The effective hole mass of Al3Ga5Se8 (P3m1) should come to 0.24 mₑ, within 0.01 mₑ. The question is which biaxial strain in the (0001) plane achieves this. Runs with PBE+D3(BJ) in GPAW 26.7.0 are used to find out. The search is limited to 0, +1, +2 and +3 %. Runs cannot be made at any other setting.

First run: at 0 %, the value is 0.31 mₑ.

No setting lies past the one used first. That first value was too high. The search can therefore move in one direction only. It moves to +2 %, which gives 0.24 mₑ.

This lies within the tolerance. The search took two runs.